The question here is at which biaxial strain in the (0001) plane the volume per atom of La2Zn3Ni4Ge3 (P6/mmm) reaches 17.27 Å³, within 0.03 Å³. I answer it with calculations using SevenNet-0 in SevenNet. Runs are possible only at the following settings: -1.2, 0, +1.2 and +2.4 %.

The first run, at 0 %, gives 16.96 Å³.
So far the result is too low. It is known that stretching a crystal usually gives it more volume. That points to +1.2 % as the next setting, and it gives 17.13 Å³.
The straight line through the two latest points crosses the target at roughly +2.2 %. At +2.4 %, the nearest setting, the value is 17.28 Å³.
The target of 17.27 Å³ is now met within the tolerance, so the search ends after three runs.